### Searching among crystals of space group R-3m for a crystal with a chosen density

Calculations at the PBEsol level in the unnamed code are used here to find, one by one, which of 12 crystals of space group R-3m has a density of 8.108 g/cm³, within 0.300 g/cm³.

The table gives the known mean atomic mass of every candidate.

| candidate | mean atomic mass (u) |
|---|---|
| Hg6As3P | 145.93 |
| AlFe2Sn | 64.35 |
| TaCrC2 | 64.24 |
| Mg4AlIn3 | 58.58 |
| Co3Ag3Sn2 | 92.23 |
| Sr3V2O8 | 37.90 |
| CoPd6Pt | 111.57 |
| LiCoIrSi | 71.54 |
| Ta6Al7 | 98.04 |
| Sn2SeS3 | 68.76 |
| CsCrS2 | 62.26 |
| AlInBi2 | 139.94 |

For crystals of space group R-3m, earlier results indicate that density is mostly higher where mean atomic mass is higher. The search uses this to pick candidates.

For the first candidate, CoPd6Pt, the density comes out at 12.902 g/cm³. Since the result is above the target, Mg4AlIn3 is chosen next for its lower mean atomic mass of 58.58 u. Its result is 4.408 g/cm³. Next, LiCoIrSi is chosen, since its mean atomic mass of 71.54 u lies nearest to the 81.66 u given by a straight line through the last two results. It gives 10.825 g/cm³. From the last two results, a straight line points to a mean atomic mass of about 66.05 u. Closest to that is AlFe2Sn, with 64.35 u, which gives 8.201 g/cm³. With this result the crystal that was looked for has been found.